Among 10 films with (001) faces that contain chlorine, we look for one with an electron affinity of 5.576 eV, within 0.200 eV. The electron affinity is calculated for one candidate at a time with HSE06 in VASP 6.6.1. The atomic positions and cell shapes come from an earlier relaxation with PBEsol, a different method from the one used for the values themselves.

The starting point is the band gap of each candidate, which earlier calculations have already supplied:

```
candidate	crystal structure	film	band gap (eV)
InAuCl2(001)	–	9 Å, Au at the surface	3.6
Na2AgCl3(001)	–	8 Å, Na at the surface	3.5
KAuCl2(001)	–	12 Å, Au at the surface	2.1
SiGe2Cl(001)	–	10 Å, H-capped, Cl at the surface	1.5
CsCl(001)	–	14 Å, Cs at the surface	5.8
Rb2CaH3Cl(001)	–	15 Å, Cl at the surface	4.8
NaAsClF5(001)	–	8 Å, Cl at the surface	5.4
KCl(001)	rock salt	15.6 Å	6.2
AgCl(001)	–	8 Å, Ag at the surface	2.5
CsTlCl2(001)	–	14 Å, Tl at the surface	4.5
```

The choice of candidates is guided by what earlier results show for films with (001) faces that contain chlorine: a larger band gap usually comes with a smaller electron affinity.

The calculation for InAuCl2(001), the first candidate, gives 3.261 eV. The last result lies below the target, which calls for a smaller band gap. The candidate KAuCl2(001), at 2.1 eV, yields 5.495 eV. The target of 5.576 eV has now been reached closely enough, and this crystal ends the search after two runs.